We have 12 films that contain indium and want the one whose surface energy is 0.9 J/m², give or take 0.1 J/m². Each candidate is calculated separately with PET-MAD-S 1.6+D3(BJ) in UPET. From earlier calculations we already know the mean nearest-neighbour distance of each candidate:

| candidate | crystal structure | film | mean nearest-neighbour distance (Å) |
|---|---|---|---|
| Al2GaInO6(10-10) | P-3m1 | 11.0 Å | 1.89 |
| Al2In2As3P(010) | Cm | 4.1 Å | 2.41 |
| InCuSe2(110) | I-42d | 8.3 Å | 2.41 |
| In3AsP2(010) | Imm2 | 6.4 Å | 2.55 |
| AlIn2BN4(100) | I-4 | 4.6 Å | 1.75 |
| ZnInAsSe(11-20) | R3m | 12.5 Å | 2.47 |
| In3SbAsP(11-20) | P3m1 | 8.9 Å | 2.61 |
| AlInP2(11-20) | R3m | 12.1 Å | 2.39 |
| InP(110) | zinc blende | 4.2 Å | 2.49 |
| YSc2InN4(100) | I-4m2 | 11.6 Å | 2.23 |
| Y2Sc2InN5(100) | C2/m | 14.3 Å | 2.17 |
| GaInSb2(11-20) | R3m | 4.5 Å | 2.66 |

For films that contain indium, previous results suggest that the mean nearest-neighbour distance and the surface energy tend to move in opposite directions. So a candidate with a larger mean nearest-neighbour distance is likely to have a lower surface energy.

For InP(110), the first one tried, the surface energy is 0.7 J/m².

The result is below the target, so I moved to a crystal with a smaller mean nearest-neighbour distance, namely Al2In2As3P(010) (2.41 Å). That gives 0.7 J/m².

We are below the target, so I chose AlInP2(11-20), which has a smaller mean nearest-neighbour distance (2.39 Å). The calculation gives 0.9 J/m².

So this crystal is the one, found after three runs.